Solution: the pressure needed for a given minimum direct gap of CaO (rock salt)

At which pressure does the minimum direct gap of CaO (rock salt) reach 4.47 eV, within 0.01 eV? Calculations with r2SCAN in VASP 6.6.1 answer this. Keep in mind that the crystal can be computed at 0, 5, 10, 15 and 20 GPa only.

Starting at 5 GPa, we obtain 4.57 eV. Since the result is too high and one point alone does not give a direction, a second run follows at 15 GPa. The result is 4.51 eV. The linear estimate from the last two runs is about 21.7 GPa. The closest setting we can use is 20 GPa, and there the result is 4.47 eV. Since this value lies within the tolerance, no further run is needed.